The question was which of 15 crystals that contain tantalum has a minimum direct gap of 3.51 eV, within 0.10 eV. The minimum direct gap had to be calculated with r2SCAN in GPAW for one candidate at a time. The following table gives the formation energy of the candidates, taken from earlier calculations.

| candidate | formation energy (eV/atom) |
|---|---|
| Ca2TaBiO6 (Amm2) | -2.6044 |
| Lu2TaNbO8 (Immm) | -3.3608 |
| Sc2TaNbO8 (Immm) | -3.3779 |
| ScTaO4 (I-4m2) | -3.4501 |
| TaAlO4 (Cmmm) | -3.1339 |
| TaNbAg2O6 (C2) | -2.1103 |
| YTaPb2O6 (Pmm2) | -2.5198 |
| LaTa2AlS8 (C2) | -1.2951 |
| TaNbO5 (Cmcm) | -2.8334 |
| Ba3Ta2PbO9 (P6_3/mmc) | -2.9334 |
| TaAl2BiO8 (P2) | -2.5183 |
| TaSn2BiO6 (R-3) | -1.7997 |
| LuScTa2O8 (Cm) | -3.4410 |
| ScTaO4 (C2/c) | -3.4293 |
| Na3TaS4 (I-43m) | -1.3439 |

For crystals that contain tantalum, earlier results indicate that the minimum direct gap is mostly smaller where the formation energy is higher. The choice of candidates followed this.

Starting with YTaPb2O6, I obtained a minimum direct gap of 2.91 eV. To bring the value up, the next crystal needed a lower formation energy. I took Ba3Ta2PbO9, with -2.9334 eV/atom, and the result was 3.51 eV. The search can stop here, as this crystal matches the target value, 3.51 eV.